Search over 10 crystals that contain lithium for a density of 4.203 g/cm³, within 0.200 g/cm³. One SevenNet-l3i5 calculation per candidate, run in SevenNet. The mean atomic mass is already known for every candidate:

| candidate | structure | mean atomic mass (u) |
|---|---|---|
| BaSrLiReO6 | F-43m | 51.41 |
| LiNiIO6 | P312 | 32.06 |
| CaLiAlF6 | P312 | 20.89 |
| KLiNb2O6 | R32 | 32.78 |
| Li4ZrS3O | Cmc2_1 | 25.68 |
| Li2Al3AuO6 | C2/m | 32.32 |
| Li2ZnSi3 | P3m1 | 27.25 |
| LiNbO3 | R-3c | 29.57 |
| Li2PtSb | F-43m | 82.68 |
| LiPb2BiO6 | P4/mmm | 72.63 |

In earlier results for crystals that contain lithium, mean atomic mass and density mostly rise together: a higher mean atomic mass goes with a higher density. The next candidate is chosen on that basis.

The search starts at CaLiAlF6, which gives a density of 2.865 g/cm³. Too low. KLiNb2O6, whose mean atomic mass is 32.78 u, is higher in mean atomic mass and gives 4.335 g/cm³. This crystal is the one that was looked for, and the search ends.